## Picking out one of the films that contain vanadium by its density of states near the Fermi level

Which of these 10 films that contain vanadium has a density of states near the Fermi level of 0.707 states/eV per atom, within 0.020 states/eV per atom? I calculated the density of states near the Fermi level one candidate at a time with PBEsol in VASP. From earlier calculations, the mean nearest-neighbour distance of each candidate is already known:

```
candidate	crystal structure	film	mean nearest-neighbour distance (Å)
TiVCN(110)	P4/mmm	4.1 Å	1.9938
VNiAg(001)	–	8 Å, Ag at the surface	2.4568
NbVS4(100)	Cmmm	12.3 Å	2.3223
VNi3(100)	I4/mmm	5.2 Å	2.4097
VC(001)	rock salt	6.2 Å	1.9970
VP(10-10)	NiAs type	5.4 Å	2.3325
TaVWSi6(110)	I4mm	6.8 Å	2.5391
Ta2VN3(10-10)	–	8 Å, V at the surface	2.1100
VRuO4(100)	Cmmm	9.8 Å	1.8789
TaVO4(100)	Cmmm	13.1 Å	1.9131
```

For films that contain vanadium, previous results show the density of states near the Fermi level is mostly higher where the mean nearest-neighbour distance is larger. We use this to pick the next candidate.

First candidate: TaVWSi6(110). Its density of states near the Fermi level comes out at 0.834 states/eV per atom. That's too high, so next is a crystal with a smaller mean nearest-neighbour distance: VNiAg(001), at 2.4568 Å. It gives 0.859 states/eV per atom. Against the rule of thumb, VNiAg(001) moved away from the target. Mean nearest-neighbour distance is a guide, not the whole story. Since the value is too high, the search moves to a smaller mean nearest-neighbour distance: VP(10-10) (2.3325 Å), giving 0.973 states/eV per atom. With VP(10-10), the result moved off target despite its mean nearest-neighbour distance. The search goes on. To bring the result down, we choose Ta2VN3(10-10), whose mean nearest-neighbour distance of 2.1100 Å is smaller. Its result is 0.607 states/eV per atom. That's too low, so next is a crystal with a larger mean nearest-neighbour distance: NbVS4(100), at 2.3223 Å. It gives 0.700 states/eV per atom. That is the one. Finished after five runs.